We seek the pressure at which AlRh (CsCl type) attains a mean nearest-neighbour distance of 2.558 Å, within 0.002 Å, using r2SCAN calculations in GPAW. Calculations are, however, available only at 0, 2.5, 5, 7.5 and 10 GPa, so the answer must be drawn from these settings alone.

A first calculation at 0 GPa produces 2.589 Å.
It is known that pressure usually brings the atoms closer together. As the result obtained so far is too high, the search moves accordingly to 5 GPa, where the value is 2.570 Å.
Taking the last two results to lie on a straight line gives an estimate of about 8.2 GPa, and the run is made at the nearest available setting, 7.5 GPa. It gives 2.561 Å.
Continuing in the same direction to 10 GPa, one obtains 2.552 Å.
No setting meets the requirement. The target of 2.558 Å lies between the results for 7.5 GPa and 10 GPa, which are neighbouring settings, but neither result is within the tolerance. The closer of the two is 7.5 GPa, with 2.561 Å. Linear interpolation between them reaches the target at about 8.3 GPa.